The density of crystals of space group R-3m and the search for a target value

We look among 12 crystals of space group R-3m for a density of 2.301 g/cm³ within 0.400 g/cm³, calculating one candidate after another with PBEsol in the unnamed code.

The table gives the known mean atomic mass for every candidate.

| candidate | mean atomic mass (u) |
|---|---|
| Nb5Al2C3 | 55.5 |
| GaInP2 | 61.6 |
| Ce2AsN | 92.3 |
| LaHfN2 | 86.4 |
| K4CdP2 | 47.2 |
| Ca2Ir3O8 | 60.4 |
| AlFe2Sn | 64.3 |
| SnPb4Se5 | 134.2 |
| K4BrCl3 | 42.8 |
| Hf2CO | 96.2 |
| Ge4TeS3 | 64.3 |
| Ta2Mo3 | 129.9 |

For crystals of space group R-3m, earlier results link a higher mean atomic mass mostly to a higher density. The next candidate is picked accordingly.

Ge4TeS3 comes first and yields 5.185 g/cm³.

Above the target, so a lower mean atomic mass is needed: K4BrCl3, at 42.8 u, gives 2.254 g/cm³.

This matches 2.301 g/cm³ within the tolerance, so this crystal is the one looked for.